### Finding the strain along [001] under uniaxial stress that gives NaSi (C2/c) a chosen transverse strain

Using PBEsol in VASP 6.6.1, we search for the strain along [001] under uniaxial stress at which the transverse strain of NaSi (C2/c) comes to -0.22 %, allowing a deviation of 0.04 %. The calculations cover only the settings -2, -1, +1 and +2 %.

We begin at -1 % and obtain 0.21 %. So far the value is too high. Given that a crystal that is stretched in one direction usually shrinks across it, the search turns to +2 %, where the calculation yields -0.45 %. Drawing a straight line through the last two results, we expect the target at about +1.0 %. The nearest setting we can use is +1 %, which yields -0.22 %. This lies within the tolerance, and the search ends after three runs.